Searching crystals that contain magnesium for a given band gap

The question here is which of 9 crystals that contain magnesium reaches a band gap of 6.6 eV, within 0.2 eV. Candidates are calculated one after the other with LDA, using SIESTA 5.4.2. The geometries were not relaxed with the method used for the values here, but with PBEsol. The table below lists the mean atomic mass of each candidate, which was known before the search began.

```
candidate      structure  mean atomic mass (u)
MgZn2Cd2Te5         Imm2                   102
Mg2Cu4Te3S3         P3m1                    65
Mg5CdO6               Cm                    27
MgF2              rutile                    21
CaMgS2              Imma                    32
MgZnCdHgS4            P3                    66
MgAl4                P-1                    26
BaMg2Sb2           P-3m1                    86
Ca2MgAs2H4O10        P-1                    22
```

Within crystals that contain magnesium, previous results show an opposite trend between the two properties: as the mean atomic mass increases, the band gap mostly decreases. The next candidate is chosen with this in mind.

1. The first candidate is Mg5CdO6, and its band gap comes out as 2.1 eV.
2. The last result is too low, so a crystal with a lower mean atomic mass is next: Ca2MgAs2H4O10, whose mean atomic mass is 22 u. It gives 3.8 eV.
3. That is below the target. The next candidate therefore has a lower mean atomic mass: MgF2, at 21 u, which gives 6.6 eV.

With 6.6 eV, MgF2 reaches the target of 6.6 eV after three runs.